The target is a strain normal to the plane of 0.554 % for WMo6C7 (Cm), within 0.100 %. I varied the biaxial strain in the (100) plane and calculated each setting with PET-OMat-S in UPET 0.3.1. The settings available to me are -2, -1, +1 and +2 %, and nothing in between.

Starting at +2 %, I got −1.133 %.

The current value is too low. The relevant fact here is that a crystal that is stretched in a plane usually gets thinner across it. Following it, the next setting is +1 %. That run gives −0.584 %.

A straight line through the last two runs reaches the target at about −1.1 %. The nearest available setting is −1 %, which gives 0.617 %.

That is close enough to the target of 0.554 %, and I stopped there.